Which pressure puts the mean nearest-neighbour distance of CuAu (P4/mmm) where I want it

Goal: a mean nearest-neighbour distance of 2.656 Å for CuAu (P4/mmm), within 0.001 Å, by tuning the pressure. Calculations: WC in Quantum ESPRESSO 7.5. The settings open to me are 0, 1.5, 3, 4.5 and 6 GPa, and nothing else.

The first run, at 0 GPa, gives 2.679 Å. So far the result is too high. I know that pressure usually brings the atoms closer together, so the next setting to try was 1.5 GPa. It gave 2.671 Å. By a straight line through the last two results, the target lies at about 4.3 GPa. I ran the nearest setting, 4.5 GPa, and got 2.656 Å. Good enough: the result is within tolerance, and I made three runs in total.